**On the biaxial strain in the (0001) plane needed for a given minimum direct gap in LaCuO2 (R-3m)**

At which biaxial strain in the (0001) plane does the minimum direct gap of LaCuO2 (R-3m) reach 2.645 eV, within 0.010 eV? Calculations with r2SCAN in the unnamed code answer this. Runs could be performed at -1.5, -0.75, 0, +0.75 and +1.5 % and at no other settings.

A first calculation at 0 % gives 2.752 eV.

The value exceeds the target, and with only one run the direction is unknown. A second run at -0.75 % gives 2.804 eV.

A straight line through the last two runs reaches the target at about +1.54 %. The nearest available setting is +1.5 %, which gives 2.644 eV.

That result is within the tolerance, and no further runs were needed.